The aim is to find the strain along [001] under uniaxial stress that gives Ir3Ge7 (Im-3m) a transverse strain of -0.272 %, within 0.030 %. This is worked out with a series of calculations using PET-MAD-S 1.6 in UPET 0.3.1. Results can be obtained for -1, -0.5, +0.5 and +1 % and nothing in between.

The search opens at -0.5 %, with a result of 0.142 %.

Physics gives a clear hint here, since a crystal that is stretched in one direction usually shrinks across it. As the value so far is too high, the next step is +1 %, which yields -0.265 %.

That is within the tolerance, so the search ends here after two runs.